# The volume per atom of SiGeO4 (P2_1/c) as a function of strain along [001] under uniaxial stress, and where it meets the target

The question is at which strain along [001] under uniaxial stress the volume per atom of SiGeO4 (P2_1/c) reaches 8.936 Å³, to within 0.006 Å³. We answer it by calculation with rigid-ion Morse in LAMMPS. It is worth stating the constraint explicitly: the only settings available for runs are -1.5, -0.75, 0, +0.75 and +1.5 %.

At 0 %, the starting point, the result is 8.876 Å³.

The value so far is too low. Since stretching a crystal usually gives it more volume, the next setting should lie on the side this indicates, and so we take +0.75 %, which gives 8.906 Å³.

A straight line through the last two runs reaches the target at about +1.50 %. The nearest available setting is +1.5 %, and it gives 8.936 Å³.

That settles it. At +1.5 %, the result of 8.936 Å³ lies within the tolerance, after three runs.